**Screening of crystals that contain carbon for a target minimum direct gap**

Calculations with HSE06 in VASP are made, candidate by candidate, to find which of 8 crystals that contain carbon reaches a minimum direct gap of 2.755 eV within 0.030 eV. Structural relaxation had been carried out separately, with PBE+D3(BJ), prior to these calculations.

The mean atomic mass is already known for each candidate and is listed below.

```
candidate         mean atomic mass (u)
SiC (P6_3/mmc)                   20.05
SrGeCO (P3m1)                    47.06
BaGeCO (P3m1)                    59.49
GeC (P6_3/mmc)                   42.32
GeSiC2 (P-6m2)                   31.18
CuH4C5SN3 (P2_1)                 14.41
Ge2CO2 (I-4m2)                   37.85
VSbC2 (R3m)                      49.18
```

Earlier results for crystals that contain carbon show that those with a higher mean atomic mass mostly have a smaller minimum direct gap. For crystals that contain carbon, this is used to guide the choice. The first candidate is SrGeCO, with a calculated minimum direct gap of 2.351 eV. A lower mean atomic mass is sought because the last value is too low. The candidate Ge2CO2 (37.85 u) is taken and gives 2.772 eV. With 2.772 eV, Ge2CO2 meets the target of 2.755 eV after two runs.